We sought the biaxial strain in the (110) plane at which the volume per atom of LiCl (rock salt) reaches 15.884 Å³ within 0.070 Å³, using PBEsol calculations in VASP. Calculations are available only at the following settings: -3, -1.5, 0, +1.5 and +3 %.

The first setting, 0 %, gives a value of 16.202 Å³. It is known that stretching a crystal usually gives it more volume. As the value so far was too high, the search moved to −3 %, where the result was 15.533 Å³.

A straight line through the last two runs reaches the target at about −1.4 %. The nearest available setting, −1.5 %, gives 15.859 Å³. The result is within the tolerance, so no further runs were required.